## B2PN (P-3m1): finding the pressure that gives the wanted lattice parameter a

The task: find the pressure at which B2PN (P-3m1) has a lattice parameter a of 2.605 Å, within 0.001 Å. We use r2SCAN+rVV10 in the unnamed code for each run. Only a fixed set of settings can be run: 0, 1, 2 and 3 GPa.

We start at 2 GPa. The result is 2.608 Å.

With the value too high, we look to what we know: pressure usually shortens the lattice parameters. This points to 3 GPa, which gives 2.605 Å. Good, that is within the tolerance. No more runs are needed.